This search goes through 11 crystals that contain yttrium to find a mean nearest-neighbour distance of 2.628 Å within 0.040 Å. The calculations use PET-OMat-S in UPET 0.3.1, one candidate at a time.

The candidates and their known mean atomic masses are listed below.

| candidate | structure | mean atomic mass (u) |
|---|---|---|
| YMg3Si2 | P6/mmm | 36.3 |
| YSc3InN5 | Cmmm | 40.9 |
| YZr2Hf | Pmm2 | 112.5 |
| YAl3NiPd | P6_3/mmc | 55.8 |
| Y2ScAlO6 | Fm-3m | 34.6 |
| YScSi | I4/mmm | 54.0 |
| YAlIn2N4 | Cm | 50.2 |
| Y2In3BP6 | Cm | 59.9 |
| YScTaNbO8 | P2 | 44.6 |
| YCrGe3 | P6_3/mmc | 71.8 |
| GdYPt2Pb2 | R3m | 175.1 |

Among crystals that contain yttrium, a higher mean atomic mass mostly goes with a larger mean nearest-neighbour distance. This is known from earlier results. We use it to choose the next candidate. The first candidate is YSc3InN5, with a mean nearest-neighbour distance of 2.269 Å. This result is too low, so the next candidate should have a higher mean atomic mass. It is YCrGe3, with a mean atomic mass of 71.8 u, and gives 2.597 Å. This crystal is the one that was sought. Its value matches the target of 2.628 Å within the tolerance.